For AlP (wurtzite), we vary the pressure and calculate the density with PBEsol in Quantum ESPRESSO 7.5 until it meets 2.412 g/cm³, within 0.010 g/cm³. We can run calculations only at 0, 2, 4 and 8 GPa.

A first run at 0 GPa returns 2.355 g/cm³. The value so far is too low. Since pressure raises the density, the search moves to 4 GPa, which gives 2.457 g/cm³. A straight line through the last two runs reaches the target at about 2.2 GPa. The nearest available setting is 2 GPa, which gives 2.408 g/cm³. The target of 2.412 g/cm³ is met within the tolerance, so no further run is needed.